The aim is to identify, among 10 crystals of space group P3m1, a crystal whose band gap is 1.406 eV within 0.090 eV. Calculations with revPBE in PySCF are performed on one candidate at a time. The atomic positions and cell shapes were taken from earlier relaxations carried out with r2SCAN. The following table lists the candidates together with their mean atomic mass, which is already known.

```
candidate	mean atomic mass (u)
GeSn2Pb4C	143.86
ZnS	48.72
Al3AsP2	36.30
ZnTe	96.49
LaScO3	46.37
SnPb2C	136.28
GeSnPb2	151.44
Hg4Te2SeS	146.07
SiGeSn	73.14
Zn4TeSe2S	72.39
```

Earlier results for crystals of space group P3m1 show that those with a higher mean atomic mass mostly have a smaller band gap, and this tendency guides the choice of candidates.

Starting with GeSn2Pb4C, the calculated band gap amounts to 0.000 eV. This result is too low, so a crystal with a lower mean atomic mass is taken next: ZnTe, whose mean atomic mass is 96.49 u. It gives 1.415 eV. The value lies within the tolerance of the target, and the crystal sought has been identified after two runs.